The aim is to find the biaxial strain in the (0001) plane at which the density of Au5Sb (R32) equals 17.037 g/cm³ to within 0.020 g/cm³. I use PBEsol calculations carried out with Quantum ESPRESSO 7.5. For this question I was limited to -1.6, -0.8, 0, +0.8 and +1.6 %.

A first calculation at +1.6 % results in 16.711 g/cm³. At this point my result was too low. It is known that stretching a crystal usually lowers its density, so the next setting I chose was 0 %, and it yielded 16.892 g/cm³. Drawing a straight line through the two most recent results, I place the target at about -1.28 %. The calculation at -1.6 %, the closest setting available, yields 17.041 g/cm³. The result agrees with 17.037 g/cm³ within the tolerance, which concluded the search. In total I made three runs.

All calculations described above appear in the following table, in the order they were made.

\begin{tabular}{lr}
\hline
strain (\%) & density (g/cm³) \\
\hline
1.6 & 16.711 \\
0 & 16.892 \\
-1.6 & 17.041 \\
\hline
\end{tabular}